The pressure of La (fcc) should come to -0.3 GPa, within 0.6 GPa. The question is which volume per atom achieves this, and PBEsol calculations in the unnamed code settle it. Runs were possible at a fixed set of values, namely 29.916, 32.636, 36.715, 36.844 and 38.075 Å³.

The first run, at 36.715 Å³, gives -2.0 GPa. The value stands too low at this point. Because a smaller volume means a higher pressure, the right move is clear. The search goes to 32.636 Å³. There it finds 1.0 GPa. The search stops here with no setting that fits. Neighbouring settings 32.636 Å³ and 36.715 Å³ give results on either side of -0.3 GPa. Neither is within the tolerance. Setting 32.636 Å³ comes closest, with 1.0 GPa. Linear interpolation puts the target at around 34.40 Å³.